The task is to find the share of In replaced by Al at which ScIn3O6 (R3) has a maximum zone-centre vibration frequency of 617 cm⁻¹, to within 6 cm⁻¹. Calculations with SevenNet-l3i5, run in SevenNet, are used for this. For this question, the available settings are 0, 33.3, 66.7 and 100 % only.

We begin at 66.7 %, which yields 671 cm⁻¹. The value is too high. To learn which way it moves, a second run is made at 33.3 %, and the result is 617 cm⁻¹. This agrees with the target of 617 cm⁻¹ to within the tolerance, which ends the search after two runs.